## Adjustment of the maximum atomic spin moment of LuFe6Si3Ge3 (P-6m2) by strain along [0001] under uniaxial stress

The question addressed here is what strain along [0001] under uniaxial stress gives LuFe6Si3Ge3 (P-6m2) a maximum atomic spin moment of 1.35 μB, within 0.01 μB. It is answered by a sequence of PBEsol calculations in VASP 6.6.1. Calculations are available only at the following settings: 0, +0.8, +1.6 and +2.4 %.

At +0.8 %, the initial calculation yields 1.23 μB.

The result lies below the target. To establish the direction of the trend, a second run is performed at +2.4 %, with the result 1.36 μB.

This is close enough to the target of 1.35 μB to satisfy the tolerance. The search therefore ends, having required two runs.